**A crystal with the wanted band gap among crystals of space group Pm that contain nitrogen**

Goal: among 13 crystals of space group Pm that contain nitrogen, find one with a band gap of 4.2 eV (tolerance 0.1 eV). Each candidate is calculated separately in VASP at the r2SCAN+rVV10 level. Structures used here were first relaxed at the PBEsol level. Listed below is the mean atomic mass of every candidate, known in advance.

\begin{tabular}{lr}
\hline
candidate & mean atomic mass (u) \\
\hline
AlGa2N3 & 35 \\
Si2GeN4 & 26 \\
ScAlIn2N4 & 45 \\
AlGa2BAs2N2 & 44 \\
YSc4Al2InN8 & 34 \\
ZrHfCN & 74 \\
Cs2Rb2IN & 96 \\
Si2Ge3SnN8 & 36 \\
Zr4Nb2C3N3 & 52 \\
SiGe4SnN8 & 39 \\
ZrSi4GeN8 & 28 \\
Cs2K2NCl & 66 \\
Si2PbN4 & 46 \\
\hline
\end{tabular}

Guide for the choice: in earlier results for crystals of space group Pm that contain nitrogen, a higher mean atomic mass mostly comes with a smaller band gap.

Run 1 is Cs2K2NCl. Result: 0.0 eV.

The result lies below the target. The next candidate therefore has a lower mean atomic mass: Si2GeN4, at 26 u, which gives 4.3 eV.

This is the crystal that was looked for, so the search stops here.